# NaLi2CuO2 (I4mm): determination of the biaxial strain in the (001) plane that yields a target band gap

For NaLi2CuO2 (I4mm), the biaxial strain in the (001) plane is varied until the band gap comes within 0.010 eV of 2.413 eV, with each setting calculated in Quantum ESPRESSO at the LDA level. Prior to these calculations, all structures were relaxed with PBEsol. Only the settings -3, -1.5, 0, +1.5 and +3 % are available for runs.

The initial setting is -1.5 %, for which the calculation gives 2.479 eV. The value obtained so far lies above the target. To determine the direction in which to proceed, a run at +1.5 % is added, and 2.350 eV is obtained.

The last two runs are joined by a straight line, which meets the target at roughly 0.0 %. A run at 0 %, the nearest available setting, yields 2.415 eV. The search therefore ends, the target of 2.413 eV having been reached within the tolerance after three runs.